I wanted to find the biaxial strain in the (001) plane at which the mean nearest-neighbour distance of MoSiC (I4mm) reaches 2.0982 Å, within 0.0050 Å, using r2SCAN calculations in the unnamed code. My runs are restricted to a fixed set of settings, namely 0, +1, +2 and +3 %.

I began with a run at 0 %, which gave 2.1417 Å. Because the first result was too high at the extreme setting, only one side of the range is left to search. I took +2 % next and obtained 2.0489 Å. A straight line through the last two runs reaches the target at about +0.9 %. The nearest available setting is +1 %, which gave 2.0989 Å. At +1 % I obtained 2.0989 Å, which meets the target. In total I needed three runs.